Calculations with VASP at the revTPSS level were carried out candidate by candidate to find which of 11 crystals that contain aluminium has a minimum direct gap of 2.62 eV within 0.10 eV. All calculations were carried out on structures that had been relaxed beforehand using r2SCAN. The table below gives the known mean atomic mass for all candidates.

```
candidate	mean atomic mass (u)
AlIn3Sb4 (Amm2)	107.3
MgAl2C2 (P-3m1)	20.5
AlGaInAs3 (Cm)	72.7
Al2Ga3InAs6 (Cm)	69.0
Al3Ga2Sb4P (R3m)	73.8
ScAlIn2N4 (C2/m)	44.7
Al2O3 (C2/m)	20.4
AlIn3O6 (R3)	46.7
YAl5N6 (P-3m1)	25.7
Sc2AlInO6 (P-6m2)	32.8
Sc2AlBiO6 (R3)	42.2
```

Among crystals that contain aluminium, a higher mean atomic mass has mostly gone with a smaller minimum direct gap in earlier results, and the choice of candidates is guided by this.

The search starts with MgAl2C2, which yields a minimum direct gap of 2.90 eV. Being too high, this led us to a candidate with a higher mean atomic mass, namely Sc2AlInO6 (32.8 u), for which the calculation gives 2.81 eV. On a linear estimate, the target should be met at a mean atomic mass near 58.8 u. Al2Ga3InAs6, with a mean atomic mass of 69.0 u, is the nearest of the remaining crystals and gives 0.72 eV. On a linear estimate from the two most recent results, the target corresponds to a mean atomic mass near 36.1 u. The closest remaining candidate is Sc2AlBiO6, at 42.2 u. Its result is 2.60 eV. Since this lies within the tolerance, this crystal is the one that was looked for, and four runs were needed in all.